At which strain along [100] under uniaxial stress does the volume per atom of Ga3AsP2 (P-4m2) come to 21.09 Å³, within 0.01 Å³? Calculations with PET-OMAD-S in UPET 0.3.1 answer this. The set of permitted settings is 0, +0.75, +1.5 and +2.25 %. Runs outside this set are not possible.

A first calculation at 0 % returns 20.93 Å³. Status: too low. Because stretching a crystal usually gives it more volume, the search moves to +1.5 %, which yields 21.09 Å³. The result meets the target of 21.09 Å³ within tolerance. The search ends after two runs.